Among 13 crystals that contain gallium, one is sought whose elastic constant C33 equals 86.8 GPa within 10.0 GPa. The candidates are calculated one after the other with PBEsol in Quantum ESPRESSO. The values of mean nearest-neighbour distance from earlier calculations are collected in the following table.

| candidate | mean nearest-neighbour distance (Å) |
|---|---|
| ScGaO3 (R32) | 1.990 |
| Al2GaSb2As (I-4m2) | 2.567 |
| GaSb (wurtzite) | 2.643 |
| GaP (wurtzite) | 2.351 |
| Y3GaN4 (R-3m) | 2.337 |
| GaIn2P3 (P3m1) | 2.448 |
| YAl2GaN4 (P-42m) | 1.971 |
| Y2ScGaN4 (R3m) | 2.285 |
| GaIn2As3 (I-4m2) | 2.556 |
| AlGaTlP3 (P3m1) | 2.393 |
| Ga4C3 (R-3m) | 2.005 |
| ScGaN2 (P-4m2) | 2.005 |
| GaInN2 (R3m) | 1.994 |

The choice is guided by earlier results for crystals that contain gallium: where the mean nearest-neighbour distance is larger, the elastic constant C33 mostly takes a smaller value.

For GaIn2P3, the first candidate, the calculation gives 141.0 GPa. The result lies above the target. The next choice is therefore Al2GaSb2As, whose mean nearest-neighbour distance of 2.567 Å is larger. Its result is 86.6 GPa. The result matches the target of 86.8 GPa within the tolerance, so this crystal is the one looked for, found after two runs.